I sought the shear strain between [110] and [001] at which the mean nearest-neighbour distance of AlNi (CsCl type) comes to 2.445 Å with a tolerance of 0.003 Å, running r2SCAN calculations in the unnamed plane-wave code at several settings. The available data are limited to the settings 0, +1.5, +3 and +4.5 %.

At 0 %, the starting point, the result is 2.479 Å.

I began at one end of the range of settings, and the result there was too high. All remaining candidates lie on the opposite side, so the second run uses +1.5 %. It gives 2.462 Å.

Drawing a straight line through the two most recent points, I expect the target at about +3.0 %. The nearest setting I can use is +3 %, giving 2.444 Å.

The result falls within the tolerance, and three runs were enough to reach it.